At which biaxial strain in the (001) plane does the volume per atom of ZrTi2Pb3O9 (P4mm) equal 14.102 Å³, within 0.020 Å³? Calculations with PBE in VASP 6.6.1 settle it. The search is limited to 0, +0.75, +1.5 and +2.25 %. Runs cannot be made at any other setting.

The first run is at 0 %. It gives 14.365 Å³.

The first run used the setting at one end of the range. Its value was too high. Only settings on one side remain. The next run uses +1.5 %. It gives 14.100 Å³.

This is within the tolerance. The search ends.